Target: a band gap of 1.82 eV, within 0.10 eV. Candidates: 8 crystals that contain zinc. Method: r2SCAN+rVV10 in the unnamed code, one crystal per run. The candidates and their known mean atomic mass are listed below.

| candidate | mean atomic mass (u) |
|---|---|
| ZnTe (zinc blende) | 96.5 |
| ZnF2 (rutile) | 34.5 |
| CaZnF4 (I4_1/a) | 30.2 |
| Mg2ZnO3 (Immm) | 27.0 |
| ZnO (wurtzite) | 40.7 |
| ZnSe (zinc blende) | 72.2 |
| ZnS (P3m1) | 48.7 |
| ZnSe2 (Pa-3) | 74.4 |

Among crystals that contain zinc, a higher mean atomic mass has mostly gone with a smaller band gap in earlier results, and this guides which candidate to try next.

Starting with ZnSe2, we obtain 1.16 eV.

To bring the value up toward the target, we try a lower mean atomic mass. ZnSe, at 72.2 u, gives 1.87 eV.

This crystal meets the target of 1.82 eV within the tolerance, so it is the one we were looking for, found after two runs.